Tuning the density of Sr2TiVO6 (P4/mmm) through the biaxial strain in the (100) plane

To find the biaxial strain in the (100) plane at which Sr2TiVO6 (P4/mmm) attains a density of 5.20 g/cm³, within 0.01 g/cm³, we performed a series of PBE calculations with VASP. Since runs are possible only at -0.8, 0, +0.8 and +1.6 %, the answer is restricted to these values.

We began at 0 %, where the calculation yields 5.15 g/cm³. It is known that stretching a crystal usually lowers its density. As the current result was too low, this pointed to -0.8 % as the next setting, and the run there gave 5.21 g/cm³. This result, 5.21 g/cm³ at -0.8 %, lies within the tolerance of the target, so the search ends after two runs.